# Searching crystals that contain tin for a wanted minimum direct gap

This search goes through 11 crystals that contain tin to find a minimum direct gap of 3.579 eV, within 0.100 eV. We calculate the minimum direct gap with LDA in SIESTA for one crystal at a time. The crystal structures come from an earlier relaxation with rev-vdW-DF2.

The table below lists the mean atomic mass of each candidate, which is already known:

| candidate | mean atomic mass (u) |
|---|---|
| ZnSnTe2 (R3m) | 109.8 |
| Sn2Se3S (P3m1) | 84.4 |
| Sn3PbO4 (Cm) | 78.4 |
| HfSn2Se4S2 (P3m1) | 88.4 |
| GeSnO2 (Cmc2_1) | 55.8 |
| ZnSnO2 (Cm) | 54.0 |
| SnBiSbTe4 (R3m) | 137.1 |
| SnO (Pmn2_1) | 67.4 |
| Ge4SnTe4S (R3m) | 95.2 |
| ZrSnF6 (P2/c) | 40.5 |
| GeSnO2 (P2_1/m) | 55.8 |

Earlier results for crystals that contain tin guide the search. In these crystals, the minimum direct gap is mostly smaller when the mean atomic mass is higher. A first calculation for ZnSnTe2 yields 0.594 eV. The result lies below the target. We therefore turn to ZrSnF6, whose mean atomic mass of 40.5 u is lower, and obtain 3.980 eV. The last two points, on a straight line, place the target near a mean atomic mass of 48.7 u. We choose ZnSnO2, whose mean atomic mass of 54.0 u comes closest, and obtain 2.010 eV. The search ends here without a match. The results so far, together with the rule that guides the search, place the wanted crystal at a mean atomic mass between 40.5 u and 54.0 u, but none of the untried candidates falls in that range. The closest result is that of ZrSnF6, at 3.980 eV.